At which biaxial strain in the (0001) plane does the mean nearest-neighbour distance of SiGe3 (P3m1) attain 2.38 Å, within a tolerance of 0.01 Å? This question is addressed by PBE calculations in VASP. In the present work, only the settings -4.5, -3, -1.5 and 0 % were accessible to calculation.

The first run, at 0 %, gives 2.44 Å. The current value is too high. As stretching a crystal usually moves its atoms apart, the appropriate next setting is -3 %, for which the calculation returned 2.40 Å.

From a linear estimate through the last two points, the target is expected near -4.5 %. We therefore run at -4.5 %, the closest available setting, and obtain 2.38 Å. This falls within the tolerance, and the search is accordingly concluded.

The following table summarises all runs in the order in which they were performed.

```
strain (%)  mean nearest-neighbour distance (Å)
0                                          2.44
-3                                         2.40
-4.5                                       2.38
```